Matching a wanted electronic permittivity within crystals of space group Immm

The electronic permittivity should be 3.993, within 0.070. Candidates: 10 crystals of space group Immm, calculated in turn with PBEsol in the unnamed plane-wave code.

Each candidate's band gap is already known from earlier calculations, as listed below.

| candidate | band gap (eV) |
|---|---|
| Zr3SnO8 | 2.542 |
| Ba2SrCaO8 | 2.486 |
| HfSi3O8 | 3.544 |
| Hf3PbO8 | 1.365 |
| Li4AgBr2Cl3 | 2.816 |
| SrZn2O3 | 1.295 |
| NaC | 3.361 |
| NaLi5CdBr8 | 3.213 |
| KAg2Cl3 | 1.458 |
| Ti3SnO8 | 1.729 |

The choice of candidates follows a trend seen earlier for crystals of space group Immm. Those with a larger band gap mostly have a lower electronic permittivity.

Run 1, SrZn2O3: 4.649. Too high, so a crystal with a larger band gap is next: Ti3SnO8 (band gap 1.729 eV). It gives 6.818. The rule of thumb fails for Ti3SnO8: its result moved away from the target. So band gap is not the only factor. The search goes on. To bring the value down, HfSi3O8 is chosen for its larger band gap (3.544 eV). Result: 4.002. This crystal meets the target within the tolerance. The search stops here.